Search over biaxial strain in the (010) plane for the target density of Bi2Se3 (Pnma)

This search looks for the biaxial strain in the (010) plane at which the density of Bi2Se3 (Pnma) comes to 7.86 g/cm³, within 0.01 g/cm³, using MACE-MPA-0+D3(BJ) in MACE. The available runs cover -2.4, -1.6, -0.8 and 0 % and no other settings.

At 0 %, the first calculation yields 7.79 g/cm³.

Because stretching a crystal usually lowers its density, a result that is too low points to −1.6 % as the next setting. That run gives 7.93 g/cm³.

The last two runs, joined by a straight line, point to roughly −0.80 %. At −0.8 %, the nearest available setting, the result is 7.86 g/cm³.

The target of 7.86 g/cm³ is met within the tolerance, so no further run is needed.

For reference, the following table lists the runs described above in chronological order.

```
strain (%),density (g/cm³)
0,7.79
-1.6,7.93
-0.8,7.86
```